## Searching crystals that contain strontium for a target entropy at 298 K

To find which of 8 crystals that contain strontium reaches an entropy at 298 K of 33.2 J/(K·mol of atoms) within 0.7 J/(K·mol of atoms), the candidates are calculated in turn with PET-OMAD-S in UPET. Previous calculations have determined the mean nearest-neighbour distance of each candidate. These values are collected in the table below.

| candidate | mean nearest-neighbour distance (Å) |
|---|---|
| SrPbF4 (P4/mmm) | 2.5107 |
| SrAs2O6 (P-31m) | 1.9401 |
| SrAuSb (P6_3/mmc) | 2.9530 |
| SrZn2As2 (P-3m1) | 2.6398 |
| Sr4SeS3 (Pm-3m) | 3.0154 |
| SrWO4 (I4_1/a) | 1.9219 |
| BaSrNbAlO6 (F-43m) | 2.1115 |
| SrCa2SbN (P4/mmm) | 2.6430 |

In earlier results for crystals that contain strontium, the entropy at 298 K mostly rises with the mean nearest-neighbour distance, so that a larger mean nearest-neighbour distance goes with a higher entropy at 298 K. The candidates are chosen accordingly.

The first crystal to be calculated is BaSrNbAlO6, and the result is 20.7 J/(K·mol of atoms). To bring the value up, the next candidate should have a larger mean nearest-neighbour distance. The choice is SrCa2SbN, at 2.6430 Å, which gives 33.6 J/(K·mol of atoms). That meets the target of 33.2 J/(K·mol of atoms) within the tolerance, and the search stops after two runs.